# Tuning the mean nearest-neighbour distance of Ni2PtRuGe4 (Pm) by biaxial strain in the (010) plane

Calculations with LDA in VASP serve to establish the biaxial strain in the (010) plane at which Ni2PtRuGe4 (Pm) attains a mean nearest-neighbour distance of 2.380 Å, within 0.001 Å. The available runs are restricted to the settings -0.75, 0, +0.75 and +1.5 %.

The initial run is made at 0 % and gives 2.370 Å. As the current value is too low and stretching a crystal usually moves its atoms apart, the search moves to +0.75 %. The result there is 2.374 Å.

From the last two runs, a linear estimate puts the target at approximately +1.87 %. The next run is therefore at +1.5 %, the nearest setting available, and gives 2.379 Å. This meets the target within the tolerance, and the search is concluded.